**Searching crystals that contain antimony for a given density**

Using LDA in CP2K, we calculate the density of 12 crystals that contain antimony one after the other until one reaches 4.5 g/cm³ within 0.1 g/cm³. We know the mean atomic mass of all candidates in advance, as the table below shows.

| candidate | mean atomic mass (u) |
|---|---|
| AlGa3SbAs3 (Pmm2) | 72.8 |
| AlAgSb2S5 (P3m1) | 59.9 |
| InAgSb2 (P-6m2) | 116.6 |
| Ni3Sn2Sb2 (C2/m) | 93.9 |
| GaB3Sb4 (P-43m) | 73.6 |
| AlGaIn2SbAs3 (Pm) | 84.1 |
| Al4GaSb3P2 (R3m) | 60.5 |
| AlGa2Sb2As (P3m1) | 80.8 |
| Al3GaSb2As2 (P3m1) | 68.0 |
| Al3Sb2N (P3m1) | 56.4 |
| AlBSb2 (R3m) | 70.3 |
| AlSb (I-4m2) | 74.4 |

For crystals that contain antimony, previous results indicate that mean atomic mass and density mostly rise together, so that a higher mean atomic mass points to a higher density. This serves as a guide in the search. For AlGa3SbAs3, our first candidate, the calculation yields 5.1 g/cm³. The value lies above the target. We therefore choose Al3GaSb2As2, with a lower mean atomic mass of 68.0 u, and obtain 4.5 g/cm³. The crystal therefore satisfies the condition, and the search stops here.